Using PET-OMat-S+D3(BJ) in UPET 0.3.1, I calculate the maximum zone-centre phonon frequency without LO shift of 16 crystals that contain indium one by one until one comes to 693.45 cm⁻¹, within 20.00 cm⁻¹. From earlier calculations I already know the bulk modulus of every candidate:

```
candidate          bulk modulus (GPa)
GaIn2As2P (I-4m2)                61.3
AlInP2 (P-4m2)                   76.4
GaIn2Se3 (C2/m)                  26.2
AlIn4Sb3As2 (R3m)                47.9
InS (C2/m)                       37.2
AlInAs2 (P-4m2)                  63.0
Y2Sc2InN5 (R3m)                 179.2
Sc2Al3InN6 (P31m)               158.5
In3Se2S (Cm)                     28.0
In2GeTe (I-42d)                  40.6
YInN2 (I4_1/amd)                163.7
YAlInN3 (P2_1)                  141.8
In2AsP (R3m)                     58.5
AlIn3Sb2P2 (Amm2)                53.8
In8Se5S3 (Pm)                    27.9
In8Te2Se3S3 (Cm)                 26.4
```

Earlier results for crystals that contain indium show that those with a higher bulk modulus mostly have a higher maximum zone-centre phonon frequency without LO shift. I use this to choose the next candidate.

1. For In3Se2S, the first candidate, I get a maximum zone-centre phonon frequency without LO shift of 286.13 cm⁻¹.
2. I need a higher value, so I go to a crystal with a higher bulk modulus. For Sc2Al3InN6, with 158.5 GPa, I get 704.60 cm⁻¹.

That fits 693.45 cm⁻¹ within the tolerance, and the search ends after two runs.